For Si3Ge3Sn2C2 (R3m), the biaxial strain in the (0001) plane is sought at which the density comes to 4.65 g/cm³, with a tolerance of 0.02 g/cm³. The runs are PBE calculations performed in CP2K. Within the present scheme, calculations are possible exclusively at -2.4, -1.2, 0, +1.2 and +2.4 %.

A first calculation at −2.4 % gives 4.86 g/cm³.

The current value is too high. It is known that stretching a crystal usually lowers its density. The search therefore moves to 0 %, which yields 4.69 g/cm³.

Since the last step moved towards the target without reaching it, the setting is advanced further, to +1.2 %, where the value is 4.60 g/cm³.

The target, 4.65 g/cm³, lies between the results for 0 % and +1.2 %, which are neighbouring settings, but neither result is within the tolerance. The closest is 0 %, with 4.69 g/cm³. A linear interpolation between the two results reaches the target at about +0.5 %.